### Tuning the mean nearest-neighbour distance of Sr (hcp) through the share of Sr replaced by Ca

Here the task is to find which share of Sr replaced by Ca gives Sr (hcp) a mean nearest-neighbour distance of 3.856 Å, within 0.008 Å, and PET-OMAD-S calculations in UPET 0.3.1 do the work. We're limited here, because the only settings available for a run are 0, 25, 50, 87.5 and 100 %.

Beginning at 87.5 %, the result is 3.876 Å. Too high, but one run alone doesn't show the direction, so we try 50 % next and get 3.979 Å. The linear estimate from the last two runs is about 95 %. We take 100 %, as close as we can get, which gives 3.857 Å. So we have hit the target of 3.856 Å within the tolerance, and it took three runs in total.

Here are all of those runs again, listed in the order we did them.

```
share replaced (%)  mean nearest-neighbour distance (Å)
87.5                                              3.876
50                                                3.979
100                                               3.857
```